This entry searches 8 crystals of three elements for a minimum direct gap of 1.6 eV. A deviation of 0.1 eV is accepted. Each candidate is calculated in turn with LDA in CP2K. The structures used here come from an earlier relaxation with PBE. The following table lists each candidate with its mean atomic mass.

| candidate | structure | mean atomic mass (u) |
|---|---|---|
| Na4H3F | P4/mmm | 14.25 |
| Sc2ZnO4 | spinel | 31.33 |
| Al2CS | R3m | 24.51 |
| Ga3As2P | Imm2 | 65.00 |
| Al2Ga3P5 | I-4m2 | 41.80 |
| Sc3AlN4 | Pm | 27.23 |
| Zn2P2O7 | C2/m | 27.70 |
| ZrTiO4 | P2_12_12 | 33.85 |

For crystals of three elements, the mean atomic mass and the minimum direct gap tend to move in opposite directions. A higher mean atomic mass usually means a smaller minimum direct gap. The search uses this pattern.

For Al2CS, the first candidate, the minimum direct gap is 1.8 eV.

This is above the target. The next candidate should have a higher mean atomic mass. The choice is Sc3AlN4 (27.23 u), which gives 1.6 eV.

This result meets the target of 1.6 eV. The search ends with this crystal.